### Finding the biaxial strain in the (0001) plane at which Ta3SiC2 (P6_3/mmc) has the wanted volume per atom

We want to find the biaxial strain in the (0001) plane at which the volume per atom of Ta3SiC2 (P6_3/mmc) comes to 12.78 Å³, to within 0.01 Å³, using PET-OMat-S calculations in UPET. The available settings are -1.5, -1, -0.5 and 0 %, and any answer must come from this list.

Our first calculation was done at 0 %. It gives 12.92 Å³.

Our current value was too high. Physics helps here: stretching a crystal usually gives it more volume. That fixes the side of the next setting, -0.5 %, and the run there gave 12.86 Å³.

From a linear estimate through the last two points, the target lies near -1.17 %. We ran the closest available setting, -1 %, and obtained 12.79 Å³.

That result falls inside the tolerance, and the search ends after three runs.